For Al2Cu (antifluorite), we search for the share of Al replaced by Ge that brings the lattice parameter a to 5.787 Å. A result within 0.001 Å counts as a match. The method is PET-OMat-S, and the program is UPET 0.3.1. The runs are limited to 0, 6.25, 12.5 and 25 %.

We begin with a run at 12.5 %. It gives 5.777 Å. This is below the target. We cannot yet tell which way to move. A second run at 6.25 % gives 5.776 Å.

The last step went the wrong way. So the next run is at 25 %, on the other side. It gives 5.787 Å. This is within the tolerance of the target, so the search ends.